Target: a substitution energy of 0.206 eV, within 0.040 eV, among 11 gallium-doped crystals that contain selenium. Candidates are computed one by one using PET-MAD-S 1.6 in UPET.

The table lists the change in volume per atom of each candidate, taken from earlier calculations.

```
candidate	crystal structure	defect	change in volume (%)
InAgSe2	I-42d	Ga-doped, cell of 40 atoms	-1.20
ZnCdTeSe	Cm	Ga-doped, cell of 24 atoms	0.93
Ge2SnTe2Se	Cm	Ga-doped, cell of 24 atoms	-1.42
Cs2SiSe4	C2/m	Ga-doped, cell of 28 atoms	0.02
CdSnSe2	P4/mmm	Ga-doped, cell of 32 atoms	0.11
Zn5Te3Se2	R3m	Ga-doped, cell of 30 atoms	0.56
Ge4Sn3Te6Se	Cm	Ga-doped, cell of 42 atoms	-0.32
SnPb2TeSe2	C2/m	Ga-doped, cell of 30 atoms	-0.94
ZnCu2GeSe4	I-42m	Ga-doped, cell of 32 atoms	0.53
ThGeSe	I4/mmm	Ga-doped, cell of 30 atoms	0.21
Sn4Pb2Te3Se3	P2/m	Ga-doped, cell of 24 atoms	-1.87
```

The choice is guided by earlier results for gallium-doped crystals that contain selenium: where the change in volume per atom is larger, the substitution energy is mostly higher. First up is Ga-doped InAgSe2: -0.059 eV. Since the value is too low, we pick Ga-doped SnPb2TeSe2 with its larger change in volume per atom (-0.94 %) and obtain 0.190 eV. That is within tolerance. This crystal is the one looked for, and the search ends.